Search for the strain along [001] under uniaxial stress that gives SiO2 (rutile) the wanted volume per atom

Calculations with PBE (CP2K) were used to establish which strain along [001] under uniaxial stress brings the volume per atom of SiO2 (rutile) to 8.09 Å³, with a tolerance of 0.01 Å³. Runs are restricted to 0, +1.5, +3 and +4.5 %.

Starting at 0 %, the calculation yields 8.04 Å³. It is known that stretching a crystal usually gives it more volume. With the current value too low, +3 % is chosen next and yields 8.13 Å³. The linear estimate based on the last two runs is about +1.7 %. Running at the nearest available setting, +1.5 %, yields 8.09 Å³. At +1.5 %, the value of 8.09 Å³ agrees with 8.09 Å³ within the tolerance.